We want the biaxial strain in the (0001) plane at which MoSe2 (P6_3/mmc) has an effective hole mass of 0.868 mₑ, within 0.005 mₑ. To find it, runs are made with PBE+D3(BJ) in VASP 6.6.1. A run may be requested at 0, +0.5, +1 and +1.5 %, but not at any other setting.

The first run, at 0 %, gives 0.902 mₑ. With the first setting already at the limit of the range and its result too high, every remaining candidate lies on one side. Next in line is +0.5 %, with a result of 0.871 mₑ. This is within the tolerance of the target, and the search is complete.